We looked for a crystal with a density of 6.41 g/cm³, within 0.06 g/cm³, among 8 crystals of space group P3m1 that contain tellurium. Each candidate was calculated in turn with HSE06 in VASP 6.6.1. Before the search, the mean atomic mass of every candidate was available. These values are listed in the table that follows.

| candidate | mean atomic mass (u) |
|---|---|
| HgCdTe2 | 142.05 |
| MgCd2Te3 | 105.32 |
| AlAgTe2 | 97.51 |
| MgZn2BeTe4 | 84.31 |
| MgHg2Te3 | 134.71 |
| MgZn2Te3 | 89.64 |
| MgBeHg2Te4 | 118.11 |
| MgBeCd2Te4 | 96.07 |

The selection was guided by earlier results for crystals of space group P3m1 that contain tellurium, in which the density was mostly higher where the mean atomic mass was higher.

1. The first candidate was MgBeHg2Te4, whose density came out at 6.19 g/cm³.
2. As the value was below the target, MgHg2Te3 was calculated next, having a higher mean atomic mass, 134.71 u. It gave 6.43 g/cm³.

This crystal matched the target, and the search was complete after two runs.